Here I determine the pressure at which Co2Pd2IrSi5 (P4mm) reaches a mean nearest-neighbour distance of 2.4704 Å, within 0.0010 Å, by calculation with PBEsol in VASP. For the calculations, I am limited to 0, 3, 6 and 9 GPa.

Starting at 6 GPa, I get 2.4502 Å. So far the value is too low. From physics, pressure usually brings the atoms closer together. I therefore continue with 3 GPa, and the result is 2.4600 Å.

A linear estimate from the last two runs puts the target at about -0.2 GPa. I use the nearest setting, 0 GPa, and obtain 2.4703 Å. I am now within the tolerance of the target and stop after three runs.